Finding the biaxial strain in the (0001) plane that gives BaNaBi (P-62m) the wanted band gap

Here the target is a band gap of 0.33 eV for BaNaBi (P-62m), within 0.01 eV, and the quantity we vary is the biaxial strain in the (0001) plane. Calculations are done with PBEsol in GPAW 26.7.0. Keep in mind that calculations are available only at 0, +0.75, +1.5 and +2.25 %, so the answer has to be one of these settings.

The first run, at +1.5 %, gives 0.25 eV. The result falls short of the target. A second point is needed to see the trend, and at +2.25 % we find 0.18 eV. Drawing a straight line through the last two results, we expect the target at about +0.64 %. The nearest setting we can use is +0.75 %, and it gives 0.32 eV. The target is met within the tolerance, and the search is complete.